## Which of the crystals of four elements has the wanted elastic constant C13

Among 10 crystals of four elements, we look for an elastic constant C13 of 29 GPa, within 3 GPa. Calculations with PBE in VASP 6.6.1 test the candidates one after another.

Earlier calculations give the volume per atom of each candidate. The table lists them.

```json
[
  {"candidate": "Zn3Si2GeN6 (P31m)", "volume per atom (Å³)": 11.2},
  {"candidate": "KNaLi2Se2 (P4mm)", "volume per atom (Å³)": 23.0},
  {"candidate": "ZrTiPd2Sn2 (P-4m2)", "volume per atom (Å³)": 20.9},
  {"candidate": "Al2GaIn2Sb5 (R3m)", "volume per atom (Å³)": 32.6},
  {"candidate": "GaInBi2O6 (P-6m2)", "volume per atom (Å³)": 14.9},
  {"candidate": "LiPbBO4 (I-4)", "volume per atom (Å³)": 12.2},
  {"candidate": "AlGaAg2Se4 (I-4)", "volume per atom (Å³)": 25.5},
  {"candidate": "Ga2InSbP2 (P3m1)", "volume per atom (Å³)": 25.7},
  {"candidate": "Ga4SbAsP2 (P-42m)", "volume per atom (Å³)": 23.7},
  {"candidate": "Ba2TiSnO6 (P4/mmm)", "volume per atom (Å³)": 13.8}
]
```

Earlier results for crystals of four elements show a trend. Those with a larger volume per atom mostly have a lower elastic constant C13. This guides the choice. The search begins with ZrTiPd2Sn2. It gives 90 GPa. Above target, so the search turns to a larger volume per atom. Al2GaIn2Sb5 has 32.6 Å³ and gives 22 GPa. This falls short. A smaller volume per atom should help, so Ga2InSbP2 is tried. Its volume per atom is 25.7 Å³, its result 28 GPa. This is within the tolerance. It is the crystal we were looking for.